## CdS (zinc blende): band gap against strain along [111] under uniaxial stress

We look for the strain along [111] under uniaxial stress at which CdS (zinc blende) has a band gap of 0.982 eV. A deviation of up to 0.006 eV is accepted. Each run is a PBEsol calculation with FLEUR. Runs are only possible at 0, +1.2, +2.4 and +3.6 %.

The search begins at +2.4 %, with a result of 0.930 eV. The result lies below the target. A second run at 0 % should show the direction. It gives 1.001 eV. A straight line through the last two points hits the target near +0.6 %. Running at +1.2 %, the closest setting, gives 0.969 eV. The target of 0.982 eV lies between the results for 0 % and +1.2 %. These two settings are neighbours. Neither result falls within the tolerance. The nearest is +1.2 %, at 0.969 eV. A linear estimate puts the matching setting at about +0.7 %.